## Finding the strain along [001] under uniaxial stress that gives CuCl (zinc blende) a target uniaxial stress

At which strain along [001] under uniaxial stress does the uniaxial stress of CuCl (zinc blende) reach -0.319 GPa, within 0.040 GPa? Calculations with PBEsol in VASP answer this. Calculations are available only at the following settings: -2, -1, +1 and +2 %.

Starting at +1 %, the run gives 0.177 GPa. The value so far is too high. Since more stretching needs more tensile stress, the next run moves to -2 %, which gives -0.344 GPa. With this value inside the tolerance, no further runs are needed.